The mean nearest-neighbour distance of TiTaSi4 (Amm2) as a function of biaxial strain in the (001) plane

Calculations with PBEsol, done in GPAW, are used to find the biaxial strain in the (001) plane at which the mean nearest-neighbour distance of TiTaSi4 (Amm2) comes to 2.506 Å, within a tolerance of 0.002 Å. For reference, the available settings are -0.75, 0, +0.75 and +1.5 %, and no others.

At +1.5 %, the first calculation yields 2.534 Å.

The current value is too high. From physics, stretching a crystal usually moves its atoms apart, so the search steps to 0 %. This gives 2.507 Å. With this, the target of 2.506 Å is reached within the tolerance, and no further runs are needed.